Finding the wanted minimum direct gap among crystals of space group I-42m

Goal: among 8 crystals of space group I-42m, one with a minimum direct gap of 1.7 eV, within 0.2 eV. The minimum direct gap is calculated per candidate with PBE+D3(BJ) in VASP 6.6.1.

The mean atomic mass of every candidate is already known and is listed below.

```
candidate  mean atomic mass (u)
ZnBe3O4                    19.6
AlPO4                      20.3
ZnGa2S4                    47.6
MgBe3O4                    14.4
Cu2WS4                     62.7
ZnCd3Se4                   89.8
Be3HgO4                    36.5
Be3CdO4                    25.4
```

Earlier results for crystals of space group I-42m show that those with a higher mean atomic mass mostly have a smaller minimum direct gap. This guides the choice of the next candidate.

The search begins with MgBe3O4, which gives 5.9 eV.

The result exceeds the target. We pick a crystal with a higher mean atomic mass, Cu2WS4 at 62.7 u, and obtain 1.7 eV.

The search ends with this crystal, which meets the target after two runs.